The strain normal to the plane of Cd2TeSe (R3m) is to be brought to 1.847 %, within 0.200 %, by adjusting the biaxial strain in the (0001) plane. Each setting is calculated with PET-OMAD-S using UPET. Calculations are available only at the following settings: -2, -1, +1 and +2 %.

The first run, at +1 %, gives -0.848 %. It is known that a crystal that is stretched in a plane usually gets thinner across it. With the current value too low, the next run therefore uses -2 % and returns 1.779 %. That is close enough to 1.847 %, and no further runs are made. In total two runs were needed.